## Matching a target transverse speed of sound among crystals that contain tin

To find which of 14 crystals that contain tin came to a transverse speed of sound of 4.1 km/s, within 0.1 km/s, candidates were calculated singly in UPET with PET-MAD-S 1.6.

Values of mean nearest-neighbour distance from earlier calculations were available for all candidates and are given below.

| candidate | structure | mean nearest-neighbour distance (Å) |
|---|---|---|
| CaSnNCl | R3m | 2.4816 |
| Cu2AgSn | Pm | 2.6707 |
| HfSnC2 | P-4m2 | 2.1802 |
| Si3SnC4 | Pmm2 | 1.9204 |
| Si12GeSn | R3m | 2.3721 |
| CuAu2Sn3 | C2/m | 2.7063 |
| MgSn2Sb2 | R-3m | 2.9699 |
| AuPdSn8 | P2/c | 2.8297 |
| Zn2Cu2SiSn3P8 | C2 | 2.3283 |
| Ag2HgSnTe2S2 | Fmm2 | 2.5804 |
| Mg2Ag4GeSnSe8 | C2 | 2.5240 |
| Pd2GeSn | Pmn2_1 | 2.5824 |
| SiSn3C4 | P-43m | 2.0237 |
| ZnAg6Sn | Pmm2 | 2.8672 |

For crystals that contain tin, earlier results indicated that the transverse speed of sound was mostly lower where the mean nearest-neighbour distance was larger. This rule guided the search.

The first candidate was Mg2Ag4GeSnSe8, whose transverse speed of sound came out as 1.5 km/s. The result was too low, so a crystal with a smaller mean nearest-neighbour distance was taken next: Si3SnC4, whose mean nearest-neighbour distance is 1.9204 Å. It gave 5.8 km/s. A straight line through the last two results put the target at a mean nearest-neighbour distance of about 2.1590 Å. Of the remaining candidates, HfSnC2 came nearest, at 2.1802 Å, and it gave 2.6 km/s. A linear estimate from the last two results placed the target near a mean nearest-neighbour distance of 2.0584 Å. The closest candidate left was SiSn3C4, with 2.0237 Å, which gave 4.1 km/s. This was the crystal sought, and the search ended after four runs.